## A target effective electron mass among crystals of space group Cm that contain oxygen

This record follows a search through 12 crystals of space group Cm that contain oxygen for an effective electron mass of 0.64 mₑ, within 0.08 mₑ. Each candidate is calculated in turn with optB88-vdW, using VASP. The crystal structures were relaxed beforehand with a different method, r2SCAN. For each candidate, the band gap from earlier calculations is as follows.

| candidate | band gap (eV) |
|---|---|
| Al2SiGeO7 | 3.905 |
| La2SiGeO7 | 4.318 |
| NbIn2SbO8 | 1.907 |
| ScInO3 | 2.487 |
| ScAl2InO6 | 2.760 |
| NbAl2SbO8 | 3.063 |
| Y2HfTiO7 | 2.768 |
| In2SiGeO7 | 2.575 |
| Al2GaInO6 | 2.241 |
| Ga2SiGeO7 | 2.927 |
| Sc2AlGaO6 | 2.802 |
| Sc2SiGeO7 | 4.445 |

We rely on a trend seen in earlier results for crystals of space group Cm that contain oxygen. Those with a larger band gap mostly have a larger effective electron mass. First we calculate In2SiGeO7, which gives 0.31 mₑ. Too low. Moving to a larger band gap, the search takes Sc2AlGaO6, at 2.802 eV, which returns 0.64 mₑ. The search therefore ends with this crystal.